Using VASP with PBE, the density of states near the Fermi level is calculated for one of 12 films that contain titanium after another, until one comes within 0.050 states/eV per atom of 1.601 states/eV per atom. From earlier calculations, the candidates have the following values of mean nearest-neighbour distance.

| candidate | crystal structure | film | mean nearest-neighbour distance (Å) |
|---|---|---|---|
| TiNi4Si2Ge(001) | – | 12 Å, Ti at the surface | 2.31 |
| ZrTiN(010) | Cmmm | 15.4 Å | 2.15 |
| Ti2SiGe(010) | C2/m | 3.7 Å | 2.63 |
| Ti2Nb(0001) | – | 14 Å, Nb at the surface | 2.88 |
| ZrTiSi2(010) | Pmc2_1 | 15.5 Å | 2.53 |
| Ti2Mo2CN(100) | Imm2 | 4.2 Å | 2.04 |
| Hf2TiC3(110) | – | 10 Å, Ti at the surface | 2.18 |
| ZrTi2N3(001) | Immm | 18.6 Å | 2.12 |
| Ti3Sn(0001) | P6_3/mmc | 4.8 Å | 2.76 |
| TiMnSb2(11-20) | P-3m1 | 8.0 Å | 2.71 |
| TiCu(100) | P4/nmm | 6.2 Å | 2.56 |
| Ti2CoNiSi2(100) | Pmn2_1 | 7.3 Å | 2.35 |

In earlier results for films that contain titanium, the ones with a larger mean nearest-neighbour distance mostly had a higher density of states near the Fermi level as well. This serves as a guide for the search. A first calculation for ZrTiSi2(010) yields a density of states near the Fermi level of 0.637 states/eV per atom. Since the result is below the target, a crystal with a larger mean nearest-neighbour distance comes next. Ti2Nb(0001), at 2.88 Å, gives 1.716 states/eV per atom. A linear estimate from the last two results points to a mean nearest-neighbour distance of about 2.84 Å. Ti3Sn(0001), at 2.76 Å, is the nearest of those left, and its result is 2.054 states/eV per atom. Against the rule of thumb, Ti3Sn(0001) ends up further from the target. Clearly the mean nearest-neighbour distance is not the only thing that matters here, so the search continues. Since the result is above the target, a crystal with a smaller mean nearest-neighbour distance comes next. TiCu(100), at 2.56 Å, gives 1.111 states/eV per atom. Drawing a straight line through the two latest results, the target should lie near a mean nearest-neighbour distance of 2.66 Å. The closest remaining candidate is Ti2SiGe(010) (2.63 Å), which yields 1.629 states/eV per atom. So this is the crystal in question, and the search stops after five runs.